The question is which pressure brings the band gap of CF4 (C2/c) to 9.838 eV, within 0.040 eV. Calculations with rVV10 in the unnamed plane-wave code answer it. The set of possible settings is limited to 0, 2, 4, 6 and 8 GPa.

The first run, at 6 GPa, gives 9.690 eV. The value falls short of the target. One run cannot show which way to go. A second run at 8 GPa gives 9.826 eV. The result lies within the tolerance. No further runs are needed.